Question: at which biaxial strain in the (0001) plane does the volume per atom of MgSiO3 (R-3) reach 9.065 Å³, within 0.030 Å³? Calculations with rigid-ion Morse in LAMMPS 22 Jul 2025 answer it. Only the following settings are available: -1.5, 0, +1.5 and +3 %.

Start at +1.5 %. Result: 9.476 Å³.
Because stretching a crystal usually gives it more volume and the current value is too high, the next setting to try is 0 %. This yields 9.257 Å³.
By a linear estimate the target lies near -1.3 %. The nearest setting available is -1.5 %. Result: 9.047 Å³.
That meets the tolerance, and the search stops after three runs.